For Si3N4 (I-43d), the pressure is sought at which the change in volume per atom comes to -1.461 % within 0.100 %. The runs use MS2 in VASP. Calculations are available only at the following settings: 2, 4, 6 and 8 GPa.

The run at 6 GPa comes first and gives -2.098 %. Since the value is too low and its trend unknown, a second run is made at 2 GPa. It yields -0.723 %. By a linear estimate, the target lies at about 4.1 GPa. The next run uses the nearest available setting, 4 GPa, and gives -1.420 %. With this value inside the tolerance, the search is complete after three runs.